## Finding the biaxial strain in the (001) plane at which IrWO5 (Amm2) reaches a target in-plane stress

In this protocol the biaxial strain in the (001) plane is varied until the in-plane stress of IrWO5 (Amm2), calculated with MACE-MPA-0 in MACE 0.3.16, matches 3.6 GPa within 0.7 GPa. Within the present set of calculations, the setting can take only the values -1.6, -0.8, +0.8 and +1.6 %, and values in between are not accessible.

Starting at -0.8 %, we obtain -3.8 GPa. As the current result is too low and more stretching needs more tensile stress, the search continues on the side this indicates, with +0.8 %. That run gives 3.5 GPa. Since this falls inside the tolerance, the search ends, after two runs in total.